Which biaxial strain in the (0001) plane gives LiO (P6_3/mmc) a mean nearest-neighbour distance of 1.7993 Å, within 0.0010 Å? We address this with r2SCAN calculations in GPAW 26.7.0. Calculations are available only at -1.5, -0.75, 0, +0.75 and +1.5 %.

The first run, at 0 %, gives 1.7967 Å. The result to date is too low. The next step follows from the fact that stretching a crystal usually moves its atoms apart. Setting +1.5 % gives 1.8082 Å. The target lies between the results at 0 % and +1.5 %, so the next run is at +0.75 %, between the two. It gives 1.8025 Å. The search ends without a setting inside the tolerance. The target, 1.7993 Å, falls between the results of the neighbours 0 % and +0.75 %. Of these, 0 % is closer, at 1.7967 Å. A linear estimate places the target at about +0.34 %.